## Which of the crystals of space group Aem2 that contain tellurium reaches a wanted density

Among 8 crystals of space group Aem2 that contain tellurium, I search for a density of 5.9 g/cm³ within 0.1 g/cm³, using PET-OMat-S in UPET 0.3.1 for one candidate after another. For all candidates, the mean atomic mass is known in advance:

| candidate | mean atomic mass (u) |
|---|---|
| CdAg2SnTe2Se2 | 108 |
| GaAuTeS | 107 |
| LiGaTeS | 59 |
| GaCuTeS | 73 |
| ZnGa2Te4 | 102 |
| In2HgTe4 | 134 |
| CdAg2SiTe4 | 108 |
| GaAgTeS | 84 |

Earlier results for crystals of space group Aem2 that contain tellurium show that those with a higher mean atomic mass mostly have a higher density. I used this to choose among the candidates.

1. My first calculation is for GaCuTeS and gives 5.2 g/cm³.
2. Since the value is below the target, I choose ZnGa2Te4, whose mean atomic mass is higher at 102 u. Its result is 5.3 g/cm³.
3. The last result falls short, so I turn to CdAg2SnTe2Se2, whose mean atomic mass of 108 u is higher. This gives 5.6 g/cm³.
4. That is too low, so I take a crystal with a higher mean atomic mass next: In2HgTe4, with 134 u. It gives 5.9 g/cm³.

This is the crystal I was looking for.